The question is which share of Ga replaced by Al gives Ga2O3 (R-3c) a static permittivity of 11.33, within a tolerance of 0.20. Each step is a calculation with PBEsol, carried out in VASP. Runs are available at 0, 25, 50, 75 and 100 % and at no other settings.

To begin with, a run at 0 % gives 14.98. The search began at the edge of the range, where the result turned out too high. That narrowed the options to settings on one side only, and the following run, with 25 %, gives 13.79.

On a linear estimate, the target lies at about 77 %. The nearest setting that can be used is 75 %, and it gives 11.35. This result is close enough to the target of 11.33, and the search stops.